## Finding the share of Sr replaced by Ba that gives Sr6SnPbO2 (P4/mmm) the right mean nearest-neighbour distance

To settle which share of Sr replaced by Ba yields a mean nearest-neighbour distance of 2.785 Å for Sr6SnPbO2 (P4/mmm), within 0.004 Å, a series of LDA calculations was run in VASP. Runs are available at 0, 33.3, 50, 83.3 and 100 % and at no other settings.

Starting at 50 %, the calculation returns 2.794 Å. That is too high, but a single run does not reveal which way to go, so a second run follows at 83.3 %. It gives 2.847 Å. Since the last step led in the wrong direction, the next calculation goes to the opposite side, at 33.3 %, and yields 2.785 Å. This result is close enough to the target of 2.785 Å, and the search stops.